This search covered 10 crystals that contain tin and sought a shear modulus of 39.7 GPa, within 1.0 GPa. Each candidate was calculated individually with PET-MAD-S 1.6 using UPET.

Values of the mean nearest-neighbour distance from earlier calculations were available for all candidates and are given below.

```
candidate     structure  mean nearest-neighbour distance (Å)
Sn5C3              Pmm2                               2.2826
Si4Ge5Sn2C           Cm                               2.3105
Si5Sn               R32                               2.6027
BeSn2PbAs4          I-4                               2.4644
Ge4Sn3Te7          C2/m                               2.9904
Mg6AlSn           P-6m2                               3.0872
K2SnPbH6         P4/mmm                               2.3556
HfSnC2            P-4m2                               2.1802
ZnCu2SnSe2S2         C2                               2.3555
Mg4Cu3AuSn4       P-43m                               2.6873
```

Candidates were chosen according to earlier findings for crystals that contain tin, in which a larger mean nearest-neighbour distance mostly accompanied a lower shear modulus.

For Mg6AlSn, calculated first, the shear modulus came out as 20.3 GPa.

Since the value fell short of the target, the next candidate was chosen with a smaller mean nearest-neighbour distance. The calculation for Mg4Cu3AuSn4 (2.6873 Å) yielded 39.8 GPa.

This crystal was therefore identified as the one sought, and the search ended after two runs.